At what biaxial strain in the (001) plane does AlGa3In2As6 (Cm) reach a volume per atom of 24.89 Å³, to within 0.02 Å³? Calculations with PBEsol in the unnamed plane-wave code can settle this. You can't pick an arbitrary value here. Runs are possible only at 0, +0.5, +1 and +1.5 %.

A first calculation at 0 % comes out at 24.44 Å³.

The value so far is too low. Since stretching a crystal usually gives it more volume, the next setting to try is +1 %, and that gives 24.73 Å³.

From the last two results, a straight line hits the target at roughly +1.55 %. The nearest setting, +1.5 %, gives 24.88 Å³.

That is within the tolerance, so the search stops here.